## Which of the crystals that contain silver has the wanted mean nearest-neighbour distance

The task is to find, among 12 crystals that contain silver, one with a mean nearest-neighbour distance of 2.31 Å, within 0.03 Å. Candidates are calculated one by one with PBE+D3(BJ) in VASP 6.6.1.

For guidance, here is the known mean atomic mass of each candidate:

| candidate | structure | mean atomic mass (u) |
|---|---|---|
| AlAgSeO | R3m | 57.46 |
| AgBiBr4 | R-3m | 106.08 |
| LiAgAu2Br8 | P-1 | 95.67 |
| CuAgF4 | P2_1/c | 41.23 |
| Ti3AgSe6 | P-3m1 | 72.53 |
| LiAg2Bi | Heusler | 107.92 |
| Al5AgS8 | F-43m | 35.66 |
| Li2Ag4Se3 | P-3m1 | 75.81 |
| AgAsNF | R3m | 53.95 |
| GaAgBr4 | Cmcm | 82.87 |
| CdAg | CsCl type | 110.14 |
| SrAgAs | P6_3/mmc | 90.14 |

The choice is guided by earlier results. For crystals that contain silver, a higher mean atomic mass mostly means a larger mean nearest-neighbour distance. The first candidate is CuAgF4. Its mean nearest-neighbour distance comes out at 1.91 Å. The value falls short. A higher mean atomic mass should help, so Ti3AgSe6 (72.53 u) is next. It gives 2.58 Å. A straight line through the two latest results hits the target at a mean atomic mass of roughly 59.92 u. The best match left is AlAgSeO with 57.46 u. Its value is 2.32 Å. AlAgSeO meets the target with 2.32 Å. That took three runs.